Calculations with HSE06@PBE in GPAW are used to track down the thickness of a hydrogen-capped film with (11-20) faces at which the electron affinity of SiGe (wurtzite) comes to 2.623 eV, allowing a margin of 0.040 eV. The geometry of each crystal came from an earlier relaxation with r2SCAN, a method other than the one used for the values here. Because runs can only be performed at 3.9, 5.9, 7.8 and 9.8 Å, the question comes down to choosing among these settings.

The first run, at 7.8 Å, gives 2.774 eV. This result is above the target, and one run alone cannot show which way the setting should move, so the next run is made at 5.9 Å, giving 2.605 eV. That is within the tolerance, so the search ends there, after two runs.